This section identifies a crystal among 10 crystals of four elements whose elastic constant C11 equals 72.09 GPa within 10.00 GPa. Each candidate is calculated in turn with r2SCAN in VASP 6.6.1.

We list the formation energy of all candidates, taken from earlier calculations, in the table below.

| candidate | structure | formation energy (eV/atom) |
|---|---|---|
| GaIn2Sb2P | I-4m2 | -0.2424 |
| In2CdSiAs4 | I-42m | -0.2944 |
| KPb2PCl2 | P-6m2 | -1.0745 |
| Al3GaAs3P | R3m | -0.6093 |
| AlCd2AgSe4 | I-42m | -0.7485 |
| Ba2TiPbO6 | P4mm | -2.6743 |
| GaHgSbTe | R3m | -0.2061 |
| Sr2NbAlO6 | Fm-3m | -3.3487 |
| Ca2NbAlO6 | Fm-3m | -3.2927 |
| BaZr2PbO6 | P4/mmm | -3.1814 |

The choice of candidates follows a trend seen in earlier results for crystals of four elements. In these, a higher formation energy usually comes with a lower elastic constant C11.

1. The first candidate is In2CdSiAs4, whose elastic constant C11 comes out at 93.10 GPa.
2. The result lies above the target, which points to GaHgSbTe with its higher formation energy of -0.2061 eV/atom. It yields 74.95 GPa.

This crystal is therefore the one we look for, and the search ends.